For Ge3N4 (I-43d), the aim is a lattice parameter a of 6.50 Å, within 0.02 Å, and the share of Ge replaced by Si needed for it is sought through calculations with PBEsol in the unnamed code. Runs could be performed at 0, 33.3, 50, 83.3 and 100 % and at no other settings.

The first run, at 33.3 %, gives 6.69 Å. The value exceeds the target, and with only one run the direction is unknown. A second run at 50 % gives 6.63 Å. By a linear estimate from the last two runs, the target lies at about 86 %. At 83.3 %, the nearest setting available, the value is 6.51 Å. Since this is within the tolerance of the target value, the search was complete after three runs.

Below, each of the runs described in this section is listed in the order in which it was made.

| share replaced (%) | a (Å) |
|---|---|
| 33.3 | 6.69 |
| 50 | 6.63 |
| 83.3 | 6.51 |